The goal is a bulk modulus of 94.82 GPa for Si (diamond), with a tolerance of 3.00 GPa, and the setting we vary is the share of Si replaced by Sn. Each run is a PBEsol calculation in VASP. The set of possible runs is limited to 0, 37.5, 50, 75 and 100 %.

Starting at 100 %, the result is 41.62 GPa. So the opening run was at the edge of the range, and it gave too low a value. There is no room to go further out, which means every remaining candidate is on one side. We take 75 % next and get 49.42 GPa. That went the right way without reaching the target. Going further, to 37.5 %, gives 68.10 GPa. The last step helped but didn't get us there, so we push on to 0 %, which gives 93.73 GPa. This result is within the tolerance, which ends the search.